Adjusting the pressure to reach a required minimum direct gap of Mg5ZnO6 (Cmmm)

The question is at which pressure the minimum direct gap of Mg5ZnO6 (Cmmm) reaches 4.192 eV, within 0.020 eV. This is answered by calculations with PBEsol in FLEUR MaX-R8.1. Only a fixed set of settings can be used for the runs, namely 0, 2.5, 5 and 7.5 GPa.

The initial run was done at 2.5 GPa and yields 3.946 eV. This is too low, and from one run the direction to go is not known, so a second run is made at 0 GPa. It gives 3.816 eV. A linear estimate from the last two runs puts the target at about 7.2 GPa. The closest setting available, 7.5 GPa, was used and gives 4.187 eV. That lies within the tolerance, and no further runs were needed.